Which of 11 crystals of four elements has an effective hole mass of 1.1 mₑ, to within 0.1 mₑ? We calculate the effective hole mass for one candidate at a time, using rSCAN in GPAW. We start from structures that had already been relaxed with PBE. The table below lists, for each candidate, the band gap obtained in earlier calculations.

\begin{tabular}{lr}
\hline
candidate & band gap (eV) \\
\hline
Cd2SeSO8 (Amm2) & 2.7 \\
CsKTeCl6 (F-43m) & 2.9 \\
Li3PSe2S2 (Fmm2) & 2.1 \\
AlGa4InAs6 (C222) & 0.7 \\
GaTlTeSe (C2) & 0.3 \\
Al2InBN4 (Pm) & 2.4 \\
Al2CuAgS4 (I-4) & 2.0 \\
GaAuAsCl (I2\_12\_12\_1) & 0.6 \\
GaCuAsBr (I2\_12\_12\_1) & 0.4 \\
GaCuAsCl (I2\_12\_12\_1) & 0.5 \\
AlGaInN3 (P3m1) & 1.1 \\
\hline
\end{tabular}

The search is guided by a trend seen in earlier results for crystals of four elements. In these, the ones with a larger band gap mostly have a larger effective hole mass as well.

Beginning with GaCuAsBr, we find 0.6 mₑ. Since the result is too low, we choose AlGaInN3, whose band gap of 1.1 eV is larger. The calculation gives 0.6 mₑ. The value lies below the target, so the next candidate should have a larger band gap. We take Li3PSe2S2, with 2.1 eV, and obtain 1.5 mₑ. If the last two results are joined by a straight line, the target falls at a band gap of about 1.7 eV. The remaining candidate closest to this is Al2CuAgS4, with 2.0 eV, and we find 1.1 mₑ. With this result the search ends, since the crystal matches the target of 1.1 mₑ.